Goal for ZnSiO3 (C2/m): find the biaxial strain in the (010) plane that gives a minimum direct gap of 3.04 eV, to within 0.02 eV. Runs are done in GPAW 26.7.0 at the PBE level. The available settings are -2.4, -1.6, -0.8 and 0 %, and no others can be run.

At 0 % the result is 2.64 eV. Too low on the first run, which already used an extreme setting. The remaining choices all lie on one side. Trying −1.6 %: 2.91 eV. Straight-line estimate: −2.37 %. The run at −2.4 %, nearest to it, yields 3.03 eV. This meets the target of 3.04 eV. Search ends.

For reference, here is the full list of runs so far, oldest first.

| strain (%) | minimum direct gap (eV) |
|---|---|
| 0 | 2.64 |
| −1.6 | 2.91 |
| −2.4 | 3.03 |